Finding the strain along [100] under uniaxial stress that gives TaNO (C2/m) a chosen band gap

Using PBEsol in Quantum ESPRESSO, we look for the strain along [100] under uniaxial stress that brings the band gap of TaNO (C2/m) to 2.120 eV, within 0.008 eV. You may choose only among -1.6, -0.8, 0, +0.8 and +1.6 %, since no other settings can be run.

The search begins with a run at −0.8 %, which gives 2.175 eV.

The value is above the target. With only one run, the direction is not yet known, so we try 0 % next, which gives 2.224 eV.

The last two runs define a straight line, which crosses the target at about −1.70 %. At −1.6 %, the nearest available setting, the result is 2.115 eV.

With this result close enough to 2.120 eV, the search ends after three runs.